# Worked example: finding the share of N replaced by As at which AlN (wurtzite) reaches a chosen entropy at 298 K

Here is a search problem. For AlN (wurtzite), at which share of N replaced by As does the entropy at 298 K come to 12.61 J/(K·mol of atoms) within 0.80 J/(K·mol of atoms)? The runs use r2SCAN in VASP 6.6.1. Keep in mind that results can be obtained for 0, 16.7, 66.7, 83.3 and 100 % only, so those are the settings we can check.

Run one is at 0 % and yields 9.83 J/(K·mol of atoms). We began at one end of the range and got a value below the target. The search can only continue in one direction now. Trying 66.7 % gives 21.11 J/(K·mol of atoms). A linear estimate from the last two runs puts the target at roughly 16 %. The nearest setting we can use is 16.7 %, which gives 12.92 J/(K·mol of atoms). That is within the tolerance of the target, so no further runs are needed.